We looked for the share of Fe replaced by Mg at which the density of states near the Fermi level of FeO (rock salt) comes to 0.64 states/eV per atom, allowing a tolerance of 0.03 states/eV per atom. Each run used PBEsol in VASP 6.6.1. Bear in mind that we can only look at 0, 25, 50 and 75 %, since those are the settings for which runs can be done here.

A first calculation at 50 % yields 0.58 states/eV per atom. The value is below the target. With only one point the direction is not yet known, so we tried 0 % next and got 0.77 states/eV per atom. From the last two runs, a linear estimate places the target at about 34 %. At 25 %, the closest available setting, the result is 0.73 states/eV per atom. Here the available settings are simply too coarse. The target of 0.64 states/eV per atom falls between neighbouring settings 25 % and 50 %, and neither result is within the tolerance. Interpolating in a straight line gives about 40 %. The closest actual result is 0.58 states/eV per atom, for 50 %.